### Pressure needed for a chosen density in SrCaO2 (R-3m)

Which pressure brings the density of SrCaO2 (R-3m) to 4.431 g/cm³? We accept results within 0.010 g/cm³. Each run is done with SIESTA at the PBE level. Runs are only possible at 0, 2, 4 and 6 GPa.

At 0 GPa, the first calculation gives 4.199 g/cm³. The search stands at a value that is too low. It is known that pressure raises the density. Following that, the next setting is 2 GPa. It gives 4.282 g/cm³.

The last two runs suggest, by a straight line, a setting of about 5.6 GPa. The closest we can use is 6 GPa. It gives 4.433 g/cm³. The result falls within the tolerance. The search is done, with three runs in total.